Among 12 crystals of four elements, we look for one with a formation energy within 0.040 eV/atom of -0.783 eV/atom. Calculations with PBE in VASP 6.6.1 are run for one candidate at a time. The mean nearest-neighbour distance of the candidates, from earlier calculations, is as follows.

| candidate | structure | mean nearest-neighbour distance (Å) |
|---|---|---|
| BaMgPt6O8 | Pm-3 | 2.1462 |
| CsRbCl2O6 | R3m | 1.8399 |
| Cs2Zn3N2O | P6/mmm | 2.4828 |
| LiMgCo12P8 | P-6m2 | 2.2684 |
| Ga3SbAsP | Imm2 | 2.4928 |
| CuAgIrRu | P4mm | 2.6598 |
| Al3GaFeNi3 | P4mm | 2.4935 |
| La2Al4Ag3Au3 | Amm2 | 2.7944 |
| NaLaTi2S6 | Amm2 | 2.4275 |
| TiTlPSe5 | C2/m | 2.4090 |
| Al3GaAsP3 | Cm | 2.3916 |
| Nb2WCN2 | Cm | 2.2062 |

The choice is guided by earlier results for crystals of four elements, in which a larger mean nearest-neighbour distance mostly comes with a higher formation energy. First, Cs2Zn3N2O is calculated. The result is 0.022 eV/atom. To bring the value down, we pick a crystal whose mean nearest-neighbour distance is smaller: CsRbCl2O6, at 1.8399 Å. The result is -0.756 eV/atom. No further crystals need to be checked, since this one is within the tolerance of the target.